Finding the strain along [110] under uniaxial stress that gives TaFeSb (half-Heusler) a chosen uniaxial stress

The target is a uniaxial stress of 3.50 GPa for TaFeSb (half-Heusler), with a tolerance of 0.60 GPa. We vary the strain along [110] under uniaxial stress and calculate each setting with PBE in VASP 6.6.1. Only the settings -3, -1.5, +1.5 and +3 % can be computed, and the search is restricted to these values.

The first run, at -3 %, gives -6.52 GPa.

The result so far is too low, and more stretching needs more tensile stress. On that basis the search continues with -1.5 %, which returns -3.24 GPa.

Following a straight line through the last two runs leads to roughly +1.6 %. The closest available setting, +1.5 %, yields 3.15 GPa.

Since this is within the tolerance, we stop here.

The table below lists all of the runs described above, in the order in which they were made.

| strain (%) | uniaxial stress (GPa) |
|---|---|
| -3 | -6.52 |
| -1.5 | -3.24 |
| 1.5 | 3.15 |